### Selection among films that contain silicon by ionisation energy

Objective: identify which of 13 films that contain silicon has an ionisation energy of 4.7 eV, within 0.2 eV. The ionisation energy is calculated with PBE in GPAW, one candidate at a time. Band gap for each candidate, from earlier calculations:

| candidate | crystal structure | film | band gap (eV) |
|---|---|---|---|
| SnSiO4(100) | P2_1 | 4.6 Å | 2.750 |
| Si5SnC6(10-10) | P31m | 14.3 Å | 1.746 |
| Si2Ge3Sn(010) | Imm2 | 18.4 Å, H-capped | 0.410 |
| ZrSiO4(100) | I-4m2 | 5.6 Å | 3.158 |
| ZrSiC2(010) | Pmc2_1 | 6.2 Å | 0.276 |
| Si3S2O4(100) | – | 8 Å, S at the surface | 4.511 |
| SiGe4(100) | C2/m | 5.8 Å, H-capped | 1.599 |
| Si3Ge(001) | P2/m | 13.5 Å, H-capped | 0.693 |
| HfSiO4(110) | I4_1/amd | 4.7 Å | 3.940 |
| SrGaSiH(11-20) | P3m1 | 6.3 Å | 0.205 |
| MgSiP2(010) | Pna2_1 | 8.1 Å | 1.597 |
| SiSnC2(110) | I-42d | 10.1 Å | 0.534 |
| SiGe(100) | Pmna | 6.0 Å, H-capped | 1.433 |

The choice of candidate follows a trend seen in earlier results for films that contain silicon. There, a larger band gap mostly comes with a higher ionisation energy.

Candidate 1: MgSiP2(010). Result: 5.6 eV. Since the value exceeds the target, Si3Ge(001) is chosen next for its smaller band gap of 0.693 eV. Result: 4.4 eV. To raise the value, a crystal with a larger band gap is taken: SiGe(100), at 1.433 eV. Its result is 4.8 eV. This crystal is the one sought. The search is complete.